The task is to find the biaxial strain in the (100) plane at which InCu3Ag2Sn2 (Pm) has a mean nearest-neighbour distance of 2.6856 Å, to within 0.0006 Å. Calculations with PBE, performed in VASP 6.6.1, provide the answer. Each run must use one of the following settings: -2, -1, 0, +1 and +2 %.

The run at 0 % serves as a starting point and gives 2.6900 Å. It is known that stretching a crystal usually moves its atoms apart. With the present value too high, the search therefore continues with -1 %, and the result is 2.6866 Å. The last step went in the right direction but not far enough, so the next run is made further on, at -2 %. It gives 2.6838 Å. The settings -2 % and -1 % are neighbours, and the target of 2.6856 Å lies between their results, but neither result is within the tolerance. The closer of the two is -1 %, with 2.6866 Å. A straight line between the two results reaches the target at about -1.4 %.

The table below lists all runs described above, in the order in which they were carried out.

| strain (%) | mean nearest-neighbour distance (Å) |
|---|---|
| 0 | 2.6900 |
| -1 | 2.6866 |
| -2 | 2.6838 |